The question is which of 10 films that contain manganese has a net spin moment per atom of 1.863 μB, within 0.040 μB. I answer it by calculating the candidates one after another with LDA in FLEUR. Before these calculations, the structures had been relaxed with PBEsol.

I start from earlier calculations, which give the density of states near the Fermi level for every candidate:

```
candidate       crystal structure                     film  DOS within 0.2 eV of the Fermi level (states/eV per atom)
Mn6Fe9Pt5(111)                  –  11 Å, Mn at the surface                                                        1.9
MnCo(110)               CsCl type                    9.9 Å                                                        1.3
MnAlGe(001)                P4/nmm                   17.5 Å                                                        0.7
MnGaNi2(100)               I4/mmm                    7.5 Å                                                        0.8
MnSb(10-10)                     –  10 Å, Sb at the surface                                                        1.0
MnZn(110)               CsCl type                    8.3 Å                                                        1.0
MnFePt2(110)                    –   8 Å, Mn at the surface                                                        1.0
MnPt3(111)             Cu3Au type                   20.1 Å                                                        1.0
MnFe(110)               CsCl type                    5.9 Å                                                        1.7
MnAlNi2(110)                    –   8 Å, Mn at the surface                                                        0.6
```

For films that contain manganese, the net spin moment per atom is mostly larger where the density of states near the Fermi level is higher, according to earlier results. This guided my choice.

The first calculation, for MnZn(110), gives 1.501 μB.

Since the result is too low, I moved to MnCo(110), whose density of states near the Fermi level is higher at 1.3 states/eV per atom. The result is 1.866 μB.

With this result, I have found the crystal I was looking for, after two runs.